Goal: a linear thermal expansion coefficient at 300 K of 3.8 ×10⁻⁶/K, within 0.6 ×10⁻⁶/K, among 11 crystals of space group R3m that contain tellurium. One candidate per run, calculated with PBEsol in VASP.

The table lists the shear modulus for each candidate, taken from earlier calculations.

<table>
<tr><th>candidate</th><th>shear modulus (GPa)</th></tr>
<tr><td>MgCdTe2</td><td>12.8</td></tr>
<tr><td>HgCdTe2</td><td>14.1</td></tr>
<tr><td>Cd2TeSe</td><td>14.5</td></tr>
<tr><td>ZnHgTeS</td><td>20.4</td></tr>
<tr><td>SnPbTeSe</td><td>29.6</td></tr>
<tr><td>MgTe</td><td>11.4</td></tr>
<tr><td>GePbTeSe</td><td>27.8</td></tr>
<tr><td>CdHgTeSe</td><td>14.1</td></tr>
<tr><td>HgZnTe2</td><td>17.6</td></tr>
<tr><td>Zn2TeS</td><td>27.2</td></tr>
<tr><td>SnTe</td><td>30.7</td></tr>
</table>

In earlier results on crystals of space group R3m that contain tellurium, shear moduli and linear thermal expansion coefficients at 300 K mostly rise together, a higher shear modulus going with a larger linear thermal expansion coefficient at 300 K. The search relies on this.

First, GePbTeSe is calculated. Its linear thermal expansion coefficient at 300 K is 15.2 ×10⁻⁶/K.

Next, with a lower shear modulus: MgCdTe2 (12.8 GPa), giving 4.8 ×10⁻⁶/K.

The last two results give a linear estimate of about 11.4 GPa for the shear modulus, so MgTe, at 11.4 GPa, is next. It gives 4.1 ×10⁻⁶/K.

This crystal is the match, found after three runs.